Which of 11 point defects in crystals that contain cobalt has a substitution energy of 0.33 eV, within 0.06 eV? Candidates were calculated one after another with PBE in VASP 6.6.1.

Earlier calculations provide the change in volume per atom for every candidate, as given below.

```
candidate	crystal structure	defect	change in volume (%)
Co4SiGe3	R3	Sb-doped, cell of 32 atoms	2.75
CoNiSi4	R-3m	Ge-doped, cell of 24 atoms	1.24
VCo2Si6	P-3m1	As-doped, cell of 36 atoms	0.61
CoNi3Si8	P4/mmm	Fe-doped, cell of 48 atoms	-0.64
TaNbCo6	P4/mmm	Ti-doped, cell of 32 atoms	-0.60
Al2CoMo	P4/mmm	Fe-doped, cell of 32 atoms	-0.88
V3Co	Pm-3n	Al-doped, cell of 32 atoms	1.16
Zr3Co2Ni2Si5	Pmm2	Ru-doped, cell of 24 atoms	1.56
CoSi	CsCl type	Fe-doped, cell of 32 atoms	0.05
CoSi2	fluorite	Pd-doped, cell of 24 atoms	2.77
Al2Co	P2/m	Hg-doped, cell of 24 atoms	1.90
```

The choice of the next candidate was based on earlier results for point defects in crystals that contain cobalt, in which a larger change in volume per atom mostly accompanies a higher substitution energy. For Hg-doped Al2Co, the first candidate, the calculated substitution energy is 1.22 eV. Next, As-doped VCo2Si6 was chosen for its smaller change in volume per atom of 0.61 %, since the previous value was too high. It yields 0.35 eV. Since its value matches the target of 0.33 eV within the tolerance, this crystal is the one that was looked for.